This search looks for the biaxial strain in the (0001) plane that brings the effective hole mass of GaSe (R3m) to 0.26 mₑ. A deviation of up to 0.01 mₑ is accepted. All runs use r2SCAN in GPAW. The geometries used here come from an earlier relaxation with r2SCAN+D3(BJ). Runs were possible only at the settings -2, -1, 0, +1 and +2 %.

A first calculation at 0 % returns 0.32 mₑ.

The value exceeds the target. A second run at -1 % is needed to find the direction. It yields 0.34 mₑ.

Fitting a straight line to the last two runs points to about +3.0 %. We take +2 % as the nearest option. The result is 0.26 mₑ.

The result is within the tolerance. No further runs are needed.